Matching a wanted formation energy across crystals of space group Pmm2

The task: find one of 8 crystals of space group Pmm2 whose formation energy is −2.174 eV/atom, within 0.100 eV/atom. We calculate candidates one by one with vdW-DF-cx in SIESTA 5.4.2.

We already know the mean nearest-neighbour distance of every candidate from earlier calculations. Here they are.

```
candidate,mean nearest-neighbour distance (Å)
CaTiCl2O2,2.19
Hf2SiSnO8,1.81
TiCdCl2O2,2.16
Nb3Zn,2.66
Ta3Zn,2.77
TiZnCl2O2,2.10
Zn3Ni3Sn2,2.55
V3Zn,2.40
```

Earlier results for crystals of space group Pmm2 show that those with a larger mean nearest-neighbour distance mostly have a higher formation energy. We use this to guide the choice. Hf2SiSnO8 goes first. It gives −2.591 eV/atom. The result lies below the target. The next candidate needs a larger mean nearest-neighbour distance. We take TiZnCl2O2 (2.10 Å) and get −2.163 eV/atom. This crystal meets the target. No further calculation is needed.